At which biaxial strain in the (11-20) plane does the density of AlSb (wurtzite) reach 4.122 g/cm³, within 0.010 g/cm³? Calculations with PBE in VASP 6.6.1 answer this. Calculations are available only at the following settings: -2.4, -1.2, 0, +1.2 and +2.4 %.

We start at -2.4 % and obtain 4.216 g/cm³.

The value so far is too high. Since stretching a crystal usually lowers its density, the next run moves to 0 %, which gives 4.084 g/cm³.

A straight line through the last two runs reaches the target at about -0.7 %. The nearest available setting is -1.2 %, which gives 4.151 g/cm³.

The search ends without a match. Settings -1.2 % and 0 % are neighbours, and their results enclose the target of 4.122 g/cm³, yet both miss the tolerance. Closest is -1.2 % at 4.151 g/cm³. Linear interpolation places the target near -0.7 %.